This entry documents a search for the biaxial strain in the (001) plane at which Cr3Si (Pm-3n) attains a volume per atom of 11.594 Å³ (tolerance 0.030 Å³), using r2SCAN in VASP 6.6.1. The search is restricted to the computed settings, namely 0, +1, +2 and +3 %.

At 0 %, the initial calculation yields 11.183 Å³. As stretching a crystal usually gives it more volume, and the value obtained so far was too low, the search continued with +1 %. The result was 11.343 Å³. A straight line through the last two runs reaches the target at about +2.6 %. The nearest available setting is +3 %, which gives 11.671 Å³. As +1 % and +3 % give values on either side of the target, the next run is at +2 %, with a result of 11.506 Å³. The closest result, 11.671 Å³, was obtained with +3 %, but it is not within the tolerance. Neither is the result of the neighbouring setting. The two settings, +2 % and +3 %, give values on either side of 11.594 Å³, and a linear estimate places the target at approximately +2.5 %.

The runs described above are listed in the table below in the order in which they were carried out.

```
strain (%)	volume per atom (Å³)
0	11.183
1	11.343
3	11.671
2	11.506
```